Using rVV10 in the unnamed code, we searched for the strain along [100] under uniaxial stress at which the mean nearest-neighbour distance of TiNbN2 (P4/mmm) came to 2.178 Å, within 0.001 Å. For this question, the available settings were -2, -1, 0, +1 and +2 %, and each run used one of these values.

The first setting tried was 0 %, and the result was 2.180 Å.
The value was above the target. Since one run could not show the direction, a second run was made at -1 %, which gave 2.182 Å.
The last two runs, joined by a straight line, pointed to about +1.0 %. Since the nearest available setting was +1 %, the run was made there. It gave 2.178 Å.
The result was within the tolerance, and the search ended here after three runs.